## Which share of Sn replaced by Pb gives CdSn3S4 (Pm-3m) the wanted formation energy

The task was to set the share of Sn replaced by Pb so that CdSn3S4 (Pm-3m) had a formation energy of -0.632 eV/atom, within 0.009 eV/atom. Calculations with r2SCAN in VASP 6.6.1 answered it. Runs were possible only at 0, 33.3, 66.7 and 100 %.

A first run at 0 % came out at -0.453 eV/atom. The first run had used the setting at one end of the range. Its result was too high. Only settings on one side were left. The next was 33.3 %. It gave -0.508 eV/atom. The result improved but did not reach the target. At 66.7 %, further along, we got -0.567 eV/atom. The direction was right and the step too short. So we tried 100 %, further on. The value was -0.629 eV/atom. That met the tolerance. The search was over after four runs.